We seek the biaxial strain in the (001) plane at which ZnS (zinc blende) has a band gap of 2.101 eV, to within 0.002 eV. The band gap is calculated with PBEsol using Quantum ESPRESSO 7.5. Consider only -1.2, 0, +1.2 and +2.4 %, since runs at any other setting are not possible here.

Start with 0 %. The result is 2.095 eV.

The result falls short of the target. With only one run the direction is unknown, so we calculate at +2.4 % as well and obtain 1.900 eV.

Since the step increased the distance to the target, the next setting is −1.2 %, on the opposite side. It yields 2.101 eV.

This meets the target of 2.101 eV within the tolerance. The search ends after three runs.